Which of 10 films with (10-11) faces attains a minimum direct gap of 2.80 eV, within a tolerance of 0.10 eV? Candidates are calculated in turn, at the PBEsol level in VASP 6.6.1.

Previous calculations provide the mean nearest-neighbour distance for all of the candidates. These values are given below.

<table>
<tr><th>candidate</th><th>crystal structure</th><th>film</th><th>mean nearest-neighbour distance (Å)</th></tr>
<tr><td>SrCd2As2(10-11)</td><td>P-3m1</td><td>6.8 Å</td><td>2.7398</td></tr>
<tr><td>La2O3(10-11)</td><td>P-3m1</td><td>8.9 Å</td><td>2.2735</td></tr>
<tr><td>Ti2O3(10-11)</td><td>R-3c</td><td>4.2 Å</td><td>1.8652</td></tr>
<tr><td>Rb2CO3(10-11)</td><td>P6_3/mcm</td><td>6.1 Å</td><td>1.7609</td></tr>
<tr><td>GaInO3(10-11)</td><td>R-3</td><td>8.6 Å</td><td>1.9231</td></tr>
<tr><td>BeF2(10-11)</td><td>P6_222</td><td>13.3 Å</td><td>1.5176</td></tr>
<tr><td>GaSiO3(10-11)</td><td>P-31m</td><td>10.1 Å</td><td>1.7675</td></tr>
<tr><td>AlGaO3(10-11)</td><td>R-3</td><td>16.1 Å</td><td>1.8485</td></tr>
<tr><td>Ga2O3(10-11)</td><td>R-3c</td><td>6.2 Å</td><td>1.8807</td></tr>
<tr><td>GeS2(10-11)</td><td>P3_221</td><td>8.0 Å</td><td>2.2003</td></tr>
</table>

The choice is guided by earlier results for films with (10-11) faces, in which the minimum direct gap is mostly smaller where the mean nearest-neighbour distance is larger. The calculation for La2O3(10-11), the first candidate, yields 1.36 eV. The next candidate, GaInO3(10-11), has a smaller mean nearest-neighbour distance, namely 1.9231 Å, since the last result was too low. Its value is 1.21 eV. The calculation for GaInO3(10-11) runs counter to the rule of thumb and takes the result further from the target. Clearly, the mean nearest-neighbour distance is not the whole story, and the search continues. As the result falls short of the target, the next candidate should have a smaller mean nearest-neighbour distance. BeF2(10-11), with 1.5176 Å, yields 6.08 eV. Joining the last two results by a straight line suggests a mean nearest-neighbour distance near 1.7907 Å. Among those left, GaSiO3(10-11) (1.7675 Å) is the nearest and gives 3.24 eV. A linear estimate places the target at a mean nearest-neighbour distance of about 1.8062 Å, and the remaining candidate nearest to it is AlGaO3(10-11), whose mean nearest-neighbour distance is 1.8485 Å. Its result is 2.74 eV. As the value lies within the tolerance of the target, this crystal is the one sought, found after five runs.